This search determines the pressure that brings the density of HfSi3C4 (P3m1) to 5.230 g/cm³, within 0.009 g/cm³. Calculations use GFN1-xTB and are performed in tblite. Runs are available only at the following settings: 0, 1.5, 3 and 6 GPa.

Run 1, at 6 GPa: 5.319 g/cm³. Because pressure raises the density, and the value obtained so far is too high, the search moves to 3 GPa. This run gives 5.233 g/cm³. This value lies within the tolerance around the target of 5.230 g/cm³, so the search stops here.